Which of 13 crystals that contain platinum has a density of 17.830 g/cm³, within 0.400 g/cm³? The density is calculated for one candidate at a time with r2SCAN+SOC in the unnamed plane-wave code. Below, each candidate is listed with its mean atomic mass, which is known beforehand.

\begin{tabular}{lrr}
\hline
candidate & structure & mean atomic mass (u) \\
\hline
Pt3Ru2 & R-3m & 157.5 \\
PtTeSe & P3m1 & 133.9 \\
SrGa3Pt & I4mm & 98.4 \\
Au3Pt & I4/mmm & 196.5 \\
PtSe2 & Pnnm & 117.7 \\
Ag3Pt & I4/mmm & 129.7 \\
Cs2PtClF5 & I4mm & 65.7 \\
YPtSb & half-Heusler & 135.2 \\
CoPtO2 & R-3m & 71.5 \\
Cd2Pt & antifluorite & 140.0 \\
Mg2Pt & I4/mcm & 81.2 \\
LaInPt & P-62m & 149.6 \\
NiPtSi2 & Pmc2\_1 & 77.5 \\
\hline
\end{tabular}

Among crystals that contain platinum, a higher mean atomic mass has mostly gone with a higher density in earlier results, and the search uses this as a guide.

For the first candidate, LaInPt, the result is 10.386 g/cm³. The value falls short of the target. Next is Au3Pt, which has a higher mean atomic mass (196.5 u), and it gives 19.435 g/cm³. Too high, so Pt3Ru2 is tried next, with a lower mean atomic mass of 157.5 u. Its result is 17.913 g/cm³. This crystal is the one that was looked for, so the search ends after three runs.